Calculations with PBE, run in CP2K 2026.2, are used to find the strain along [001] under uniaxial stress that gives Ti3CoPd2Ge3 (Amm2) a uniaxial stress of −3.128 GPa within 0.300 GPa. Calculations are possible at -2, -1, +1 and +2 % and at no other settings.

Starting at −1 %, the result is −1.447 GPa.

The value obtained is too high. Physically, more stretching needs more tensile stress. The search accordingly proceeds to −2 %, with a result of −2.977 GPa. This is within the tolerance, and the search ends here.